At which biaxial strain in the (10-10) plane does the volume per atom of SiGe (P6_3mc) reach 21.746 Å³, within 0.020 Å³? I answer this with PBEsol calculations in GPAW 26.7.0. In this workflow I am limited to the settings -0.5, 0, +0.5 and +1 %.

The run at 0 % comes first and gives 21.419 Å³. At this point the result was too low. It is known that stretching a crystal usually gives it more volume, so the next run used +1 % and gave 21.746 Å³. With that, the target is met and no further runs are needed.